For SrAl4 (I4/mmm), the biaxial strain in the (100) plane giving a maximum zone-centre phonon frequency without LO shift of 354.1 cm⁻¹ (within 1.0 cm⁻¹) is determined by PBEsol calculations in VASP 6.6.1. Runs can be made at -0.8, 0, +0.8 and +1.6 % and at no other settings.

Starting at 0 %, the result is 371.8 cm⁻¹. The value is too high. With a single run the direction is unclear, so a second run is made at -0.8 %. It gives 379.7 cm⁻¹. A straight line through the two latest results meets the target near +1.79 %, so +1.6 % is run next. It gives 353.6 cm⁻¹. This lies within the tolerance, and the search is complete.